Task: find the biaxial strain in the (0001) plane at which TiSnC2 (R-3m) has a volume per atom of 11.664 Å³, give or take 0.040 Å³. Each run uses PET-OMat-S in UPET 0.3.1. We can only run the calculations at -3.6, -2.4, -1.2 and 0 %.

The first run is at 0 %. It gives 11.959 Å³. The result so far is too high. Physics gives a guide here: stretching a crystal usually gives it more volume. Following it, we choose -1.2 % and obtain 11.768 Å³.

A straight line through the last two runs reaches the target at about -1.9 %. The nearest setting available is -2.4 %. It gives 11.585 Å³. The target of 11.664 Å³ lies between the results for -2.4 % and -1.2 %. These are neighbouring settings. Neither result is within the tolerance. The closest is -2.4 %, at 11.585 Å³. A straight line between the two reaches the target at about -1.9 %.